Calculations with UPET at the PET-OMAD-S+D3(BJ) level are applied to 14 crystals of space group P-6m2, one at a time, to find a crystal whose volume per atom is 18.291 Å³ within 0.400 Å³.

The mean atomic mass of every candidate is already known and is listed in the following table.

```
candidate,mean atomic mass (u)
W2Se3S,106.11
NaNbSeS,56.73
NaVSeS,46.24
NaTaSeS,78.74
WMoSe2S2,83.64
AlGa3B4Sb4N4,51.40
InAlN2,42.45
Mg2PCl,28.76
YBe2N2Cl,28.40
W3MoS8,75.33
GaBAsN,42.37
MgIn2GeO6,42.26
Mg3BiAs2P,66.10
Al2GaInN4,36.82
```

The choice of candidates was guided by earlier results for crystals of space group P-6m2, in which a higher mean atomic mass is mostly accompanied by a larger volume per atom.

Beginning with NaTaSeS, one obtains a volume per atom of 17.727 Å³. Too low a result leads next to WMoSe2S2, whose mean atomic mass of 83.64 u is higher, and the calculation gives 17.480 Å³. With WMoSe2S2 the search moves away from the target, which indicates that the mean atomic mass alone does not decide the outcome. As the result falls short of the target, the search turns to a crystal with a higher mean atomic mass, namely W2Se3S (106.11 u), and obtains 18.226 Å³. The crystal thus satisfies the requirement, and the search concluded after three runs.